For LiGaSiO4 (C2/m) I look for the pressure at which the lattice parameter c comes to 4.696 Å, within 0.005 Å, using PBEsol calculations in VASP. My calculations are limited to the following settings: 0, 4, 8 and 12 GPa.

To start, I take 0 GPa and get 4.770 Å. The current result is too high. I use the fact that pressure usually shortens the lattice parameters, so 8 GPa is the natural next step. It gives 4.696 Å. The result lies within the tolerance of the target, so I am done after two runs.